This section determines the strain along [010] under uniaxial stress at which VSn2 (Fddd) has a mean nearest-neighbour distance of 2.755 Å, to within 0.001 Å, using PBEsol calculations in VASP 6.6.1. Only a fixed set of settings could be run, namely -0.8, 0, +0.8 and +1.6 %.

The first run, at +0.8 %, gave 2.764 Å. The last result was too high, and because stretching a crystal usually moves its atoms apart, the following run used 0 %. It returned 2.755 Å. This falls within the tolerance, and the search was complete.